## Matching a required minimum direct gap among crystals of four elements

The search covers 11 crystals of four elements for a minimum direct gap of 0.875 eV ± 0.040 eV. Each candidate is calculated separately with LDA in CP2K 2026.2. The table lists the mean nearest-neighbour distance of every candidate, taken from earlier calculations.

| candidate | structure | mean nearest-neighbour distance (Å) |
|---|---|---|
| Al2GaSb2P | Cm | 2.4484 |
| Ge5Te2Se2S | Cm | 2.6286 |
| ScSb3Te4Se2 | R3m | 2.8799 |
| AlGa2AsP2 | I-4m2 | 2.3653 |
| Cd4Pb2Se3S3 | P3m1 | 2.5944 |
| Al4Sb2AsP | R3m | 2.4724 |
| Al2GaInSb4 | Cm | 2.6478 |
| MgAl2Se2S2 | R-3m | 2.2917 |
| ScGeSb3Te7 | P3m1 | 2.9371 |
| ScGaIn2N4 | Cm | 2.0259 |
| In4TeSeS2 | R3m | 2.6187 |

The choice is guided by earlier results for crystals of four elements: where the mean nearest-neighbour distance is larger, the minimum direct gap is mostly smaller. Al4Sb2AsP is calculated first and gives 0.564 eV. AlGa2AsP2 follows, chosen for its smaller mean nearest-neighbour distance of 2.3653 Å. Result: 1.350 eV. A straight line through the last two results puts the target at a mean nearest-neighbour distance of about 2.4300 Å. Closest among those left is Al2GaSb2P (2.4484 Å), which gives 0.882 eV. That meets the target within the tolerance. This crystal is the one sought, and the search ends here.